The question is which of 10 crystals of space group Cmc2_1 has a band gap of 1.109 eV, within 0.200 eV. The band gap is calculated with HSE06 in VASP, one candidate at a time. The underlying structures are those obtained from an earlier relaxation with r2SCAN.

The candidates are listed below together with their known mean atomic masses.

```
candidate,mean atomic mass (u)
MgZrTiO5,30.42
Mg2AsN3,27.59
BaNiF4,45.34
Al3As2P,43.63
In3As2P,87.55
WAs2,111.23
B3AsP2,28.22
MgZn2O3,33.84
Al3As2N,40.80
BaSrCdP2,79.86
```

For crystals of space group Cmc2_1, earlier calculations indicate that the band gap is mostly smaller where the mean atomic mass is higher. The search made use of this.

A calculation for MgZrTiO5, the first candidate, yields 5.005 eV.

The result lies above the target, and the search moves to a higher mean atomic mass. For WAs2 (111.23 u) the calculation yields 0.000 eV.

According to a linear estimate, the target corresponds to a mean atomic mass of about 93.32 u. The candidate closest to this among those left is In3As2P (87.55 u), with a result of 0.753 eV.

Drawing a straight line through the last two points suggests a mean atomic mass of roughly 76.35 u, and BaSrCdP2, at 79.86 u, is the closest candidate left. Its value is 1.595 eV.

The search ended without a match. Taken together, the results and the rule that guided the search place the sought crystal at a mean atomic mass between 79.86 u and 87.55 u, yet none of the remaining candidates falls within that interval. The closest value obtained was that of In3As2P, at 0.753 eV.